Target: an effective electron mass of 0.27 mₑ, within 0.01 mₑ. The candidates are 8 crystals of space group R3m. We run AM05 calculations in VASP 6.6.1, one crystal after another. Structure relaxation was done separately, with PBEsol. The minimum direct gap of every candidate is already known from earlier calculations. Here they are.

\begin{tabular}{lr}
\hline
candidate & minimum direct gap (eV) \\
\hline
Al2AsP & 2.19 \\
Ga4InAs2P3 & 0.82 \\
Ga3In2P5 & 0.85 \\
TiSnPb2O6 & 2.70 \\
ScZnInO4 & 1.92 \\
ScZnGaO4 & 1.82 \\
ScZnAlO4 & 2.58 \\
SiC & 3.04 \\
\hline
\end{tabular}

Among crystals of space group R3m, a larger minimum direct gap mostly goes with a larger effective electron mass. This comes from earlier results. It helps us pick the next candidate.

1. The search begins with Ga4InAs2P3, which gives 0.07 mₑ.
2. The value falls short. ScZnInO4 has a larger minimum direct gap, namely 1.92 eV. We calculate it and get 0.27 mₑ.

The result is close enough to the target. So this crystal is the one we wanted.